Among 15 crystals that contain tin, which one has a maximum zone-centre phonon frequency without LO shift close to 230 cm⁻¹? We accept anything within 20 cm⁻¹. Each run is a PET-OMat-S calculation in UPET 0.3.1. Here is the volume per atom of each candidate. We know these from earlier calculations.

| candidate | structure | volume per atom (Å³) |
|---|---|---|
| Sn4Te3Se | P4/mmm | 31.66 |
| ZnSn2Te2Se | P3m1 | 29.83 |
| ZnSnAs2 | P-4m2 | 26.30 |
| TiSnO4 | Cmmm | 11.67 |
| FeWSn2 | P2_1 | 18.17 |
| Si3Ge4Sn | P-43m | 23.73 |
| CaSn2Sb2 | P-3m1 | 32.14 |
| Cu2AgAuSn2 | I4mm | 18.73 |
| Zr3Sn3N8 | R3 | 15.89 |
| CoCuAgSn | Pmmm | 15.28 |
| ZrCo6Ge5Sn | P-6m2 | 13.77 |
| Ni4Sn2BiSb | I4/mmm | 18.60 |
| Sn6Te3Se2S | C2/m | 29.71 |
| HfSn3S8 | I-42m | 22.23 |
| NiCuAuSn | F-43m | 15.77 |

Earlier results for crystals that contain tin show a trend. Those with a larger volume per atom mostly have a lower maximum zone-centre phonon frequency without LO shift. We use this to guide the choice. We calculate Sn6Te3Se2S first and get 134 cm⁻¹. The result is too low, so the next volume per atom should be smaller. ZnSnAs2 has 26.30 Å³. It gives 222 cm⁻¹. That is close enough to the target. This crystal is the one, and it took two runs to find.